### On the biaxial strain in the (0001) plane needed for a given density in Zr2HfN3 (P-3m1)

Which biaxial strain in the (0001) plane gives Zr2HfN3 (P-3m1) a density of 9.08 g/cm³, within 0.01 g/cm³, is determined here by calculations with SevenNet-0 in SevenNet 0.13.0. Runs could be performed at -1, 0, +1 and +2 % and at no other settings.

At 0 %, the first run yields 9.22 g/cm³.

Here the value was too high, and stretching a crystal usually lowers its density. The next setting chosen on that basis was +2 %, giving 9.08 g/cm³. The result falls within the tolerance, which concluded the search.